### Search over strain along [0001] under uniaxial stress for a chosen volume per atom of ZnS (R3m)

Target: a volume per atom of 19.45 Å³ for ZnS (R3m), within 0.02 Å³. Setting varied: strain along [0001] under uniaxial stress. Each run is calculated with PBEsol in VASP 6.6.1. Calculations can be performed at -1, 0, +1 and +2 % only.

A first calculation at 0 % gives 19.24 Å³. The result is too low, and because stretching a crystal usually gives it more volume, the search moves to +1 %. This run gives 19.34 Å³.

The linear estimate from the last two runs is about +2.1 %. The run at +2 %, the closest available setting, gives 19.44 Å³. The target of 19.45 Å³ is met within the tolerance after three runs.

The complete sequence of runs, as performed, is given in the table that follows.

| strain (%) | volume per atom (Å³) |
|---|---|
| 0 | 19.24 |
| 1 | 19.34 |
| 2 | 19.44 |